Among 11 crystals that contain nickel, the aim was to find one with a bulk modulus of 123 GPa, within 3 GPa. Each candidate was calculated separately with PBE in VASP.

The table below lists the volume per atom of each candidate, taken from earlier calculations.

| candidate | volume per atom (Å³) |
|---|---|
| FeCoNi (I4mm) | 11.19 |
| TaMnAlNi (F-43m) | 13.39 |
| ZrNiF6 (Fm-3m) | 16.44 |
| LiNi3C (Pm-3m) | 10.61 |
| Zn2AlNi3 (P4/mmm) | 12.14 |
| Al2NiRu (Heusler) | 12.82 |
| GaCd2Ni3 (P4/mmm) | 14.37 |
| Fe2Ni9Pt (P-3m1) | 11.51 |
| FeNi3 (Cu3Au type) | 11.12 |
| AlNiAgRu (F-43m) | 14.11 |
| Al5Ni2Cu3 (P4/mmm) | 12.86 |

Among crystals that contain nickel, a larger volume per atom had mostly come with a lower bulk modulus in earlier results, so this trend was followed when picking candidates.

1. The search began with FeNi3. Its bulk modulus came out as 195 GPa.
2. Since the result was above the target, I moved to a larger volume per atom and took GaCd2Ni3 (14.37 Å³). This gave 121 GPa.

The result was within the tolerance, so this crystal was the one looked for.